## The electron affinity of HgTe (zinc blende) as a function of thickness of a film with (110) faces

We ask at which thickness of a film with (110) faces the electron affinity of HgTe (zinc blende) reaches 4.0 eV, within 0.1 eV. PW91 calculations in PySCF answer this. Before these calculations, all structures had been relaxed with PBEsol. Calculations are available only at 4.6, 6.9, 9.2 and 11.5 Å.

A first run at 4.6 Å yields 3.6 eV.

The search began at an end of the available settings. That result falls short of the target. The next candidate is 6.9 Å, on the only side left. It yields 4.0 eV. The tolerance is met, and the search ends here.